The task is to find the strain along [001] under uniaxial stress at which the uniaxial stress of GeSn5N8 (F-43m) reaches 3.375 GPa, within 0.700 GPa. Calculations with SCAN in VASP 6.6.1 answer this. Calculations are available only at -3, -1.5, +1.5 and +3 %.

A first calculation at -3 % yields -6.563 GPa. A result that is too low calls for a change of setting. The change is chosen because more stretching needs more tensile stress. +1.5 % is taken next. It yields 3.230 GPa. This value is close enough to the target. The search is complete.